Target: a band gap of 7.024 eV for BeSO4 (I-4), within 0.005 eV. Setting varied: biaxial strain in the (001) plane. Method: PBE in GPAW. The structures used here come from an earlier relaxation with PBEsol. Values are available at -2, -1, 0, +1 and +2 %. Other settings have no entries.

We start at 0 %. This gives 7.051 eV.

Too high. A single run gives no direction, so we try -2 %. The result is 7.099 eV.

By a straight line through the last two points, the target lies at about +1.1 %. Nearest setting: +1 %. Result: 7.026 eV.

The result is within the tolerance, so no further run is needed.